Among 8 crystals that contain gallium, the workflow seeks one with a band gap within 0.1 eV of 0.4 eV, calculating the band gap with PBE in SIESTA for one candidate at a time. All calculations use structures relaxed earlier with PBEsol. Known mean atomic mass for all candidates:

| candidate | structure | mean atomic mass (u) |
|---|---|---|
| GaInTeSe | Ima2 | 97.78 |
| AlGaMo4C2 | P-6m2 | 63.07 |
| ScAl2Ga3N6 | P31m | 32.68 |
| Ga4SbAs2P | Pmm2 | 72.68 |
| LiGa | Fd-3m | 38.33 |
| Ga3As2P | P3m1 | 65.00 |
| Zr6Ga2Co | P-62m | 82.86 |
| Al5Ga2As7 | C2 | 57.06 |

Earlier results for crystals that contain gallium indicate that those with a higher mean atomic mass mostly have a smaller band gap, and the search uses this.

1. Starting with Zr6Ga2Co, the result is 0.0 eV.
2. To raise the result, Ga4SbAs2P is tried, with a lower mean atomic mass of 72.68 u. It gives 0.3 eV.

The crystal therefore meets the target 0.4 eV, which completes the search.